We search 8 single layers that contain selenium for an electron affinity of 3.93 eV, within 0.04 eV. Each candidate is calculated in turn with PBE+D3 in SIESTA. The crystal structures were relaxed beforehand with PBE+D3(BJ). The band gap of each candidate is known from earlier calculations:

```
candidate	band gap (eV)
GeSnSe4	0.3
GaSe	2.2
Ga5In3Se8	1.9
Bi2Se3	1.0
Bi5SbTe8Se	0.9
Ga3In3Se4S2	1.9
InSe	1.8
MgSbSe3	1.1
```

Earlier data on single layers that contain selenium show a trend. A larger band gap mostly comes with a smaller electron affinity. A first calculation on GeSnSe4 gives 5.38 eV. To bring the value down, a crystal with a larger band gap is chosen. This is Ga5In3Se8 (1.9 eV), which gives 3.93 eV. This meets the target of 3.93 eV. The search ends here.